We search 10 crystals that contain zirconium for one with a minimum direct gap of 1.4 eV within 0.1 eV, calculating minimum direct gap with r2SCAN in VASP 6.6.1 for one candidate at a time.

From earlier calculations, the candidates have the following formation energies:

```
candidate            formation energy (eV/atom)
Zr3HfO8 (Pmm2)                          −3.8013
BaSr2Zr3O9 (P4/mmm)                     −3.6150
ZrGeO4 (I-4m2)                          −2.6877
Zr3HfS8 (C2/m)                          −1.5005
ZrTiSn2O6 (Pmm2)                        −2.5645
ZrHf2TiO8 (P2)                          −3.7133
Zr2P2S (P-3m1)                          −1.0848
ZrTeH2O6 (R-3)                          −1.6482
ZrSi3C4 (P3m1)                          −0.2165
ZrGeO4 (P2_1/c)                         −2.7199
```

The selection is guided by earlier results for crystals that contain zirconium: in these, the minimum direct gap mostly falls as the formation energy rises.

Initial candidate: ZrTeH2O6, with 3.9 eV. Since the result is too high, the next candidate has a higher formation energy. ZrSi3C4, with −0.2165 eV/atom, gives 1.4 eV. This crystal meets the criterion. The search ends after two runs.